I searched for the shear strain between [001] and [110] that gives HfO2 (P4_2/nmc) a minimum direct gap of 9.372 eV, accepting a deviation of 0.004 eV. All runs used M06-2X with VASP 6.6.1. Structural relaxation was carried out separately, with HSE06, prior to these calculations. Runs are possible at 0, +1.8, +3.6 and +5.4 % and at no other settings.

At 0 %, the calculation gives 9.363 eV. An extreme setting was used first, and the value it produced is too low. The remaining options are all on one side, so the next run is at +1.8 %, with the result 9.373 eV. This agrees with 9.372 eV within the tolerance, so no further runs are needed. If one interpolates between the runs, a value of exactly 9.372 eV corresponds to about +1.62 %.